This section determines the biaxial strain in the (001) plane at which the strain normal to the plane of ZrFe2Si2 (I4/mmm) reaches -2.01 %, within 0.20 %. The question is answered by calculations with PBEsol in GPAW 26.7.0. For this purpose, computations are limited to the values -2.4, -1.2, +1.2 and +2.4 %.

At -1.2 %, the first run produces a value of 1.29 %.

It is known that a crystal that is stretched in a plane usually gets thinner across it. As the value at this stage is too high, the search proceeds to +1.2 %, which gives -1.26 %.

A linear estimate based on the last two results places the target near +1.9 %. The run is therefore made at +2.4 %, the closest available setting, and yields -2.44 %.

The target of -2.01 % is bracketed by the results for +1.2 % and +2.4 %, which are neighbours among the available settings, and neither is within the tolerance. The setting +2.4 % comes nearest, with -2.44 %, and a straight-line interpolation suggests that the target corresponds to about +2.0 %.